Which of the crystals of space group Imm2 has the wanted formation energy

The target is a formation energy of -0.6088 eV/atom, within 0.0300 eV/atom. There are 10 crystals of space group Imm2 to choose from. Candidates are calculated one by one, using r2SCAN+SOC in the unnamed code. The mean atomic mass is already available for all candidates. The table gives it.

| candidate | mean atomic mass (u) |
|---|---|
| Hg3SeS2 | 124 |
| Mg3SeS2 | 36 |
| W4Si7Ge | 84 |
| HfTaMoC3 | 82 |
| Zn3SeS2 | 57 |
| Cd3SeS2 | 80 |
| HfTaVC3 | 74 |
| W4SiGe7 | 106 |
| HfAu7Pt | 195 |
| HfTaWC3 | 97 |

Earlier results for crystals of space group Imm2 show a trend. Those with a higher mean atomic mass mostly have a higher formation energy. This guides the choice.

The first candidate is HfTaVC3. Its formation energy comes out at -0.7612 eV/atom. The value is too low. The next crystal, W4Si7Ge, has a higher mean atomic mass: 84 u. It gives -0.2222 eV/atom. The last two results define a straight line. That line meets the target at a mean atomic mass near 77 u. So Cd3SeS2 is next, at 80 u. It yields -0.7996 eV/atom. This lies below the target. A higher mean atomic mass should help. HfTaMoC3 is taken next, with a mean atomic mass of 82 u. The result is -0.6076 eV/atom. This is the crystal we were looking for.